Using PBEsol in VASP, we calculate the band gap of one candidate at a time, looking among 10 crystals that contain iodine for one that gives 4.039 eV within 0.100 eV.

Before we start, it helps to look at the formation energy of each candidate, which is known from earlier calculations.

| candidate | structure | formation energy (eV/atom) |
|---|---|---|
| Ca6As2PI3 | C2/m | −1.5016 |
| CsBaI3 | Pnma | −1.8886 |
| Rb2CdI2Cl2 | I4/mmm | −1.4717 |
| CaIF | P4/nmm | −2.9099 |
| NaSr2AsI2 | P-6m2 | −1.3920 |
| K2PtIBr3 | Amm2 | −1.1861 |
| BaSrI2F2 | R-3m | −2.6717 |
| AuPTeI | Pmc2_1 | −0.0460 |
| Li4H3I | Pm-3m | −0.3445 |
| Ca2AsI | R-3m | −1.4985 |

Earlier results tell us something helpful about crystals that contain iodine: those with a higher formation energy mostly have a smaller band gap. We let this guide the search.

Our first calculation is for K2PtIBr3, with a result of 1.176 eV. Too low. The next candidate should have a lower formation energy, so we take BaSrI2F2, at −2.6717 eV/atom, and get 2.140 eV. The result is below the target. Following the rule of thumb, we move to a lower formation energy and choose CaIF (−2.9099 eV/atom), which gives 4.046 eV. This is within the tolerance of the target, so this crystal is the one we were looking for.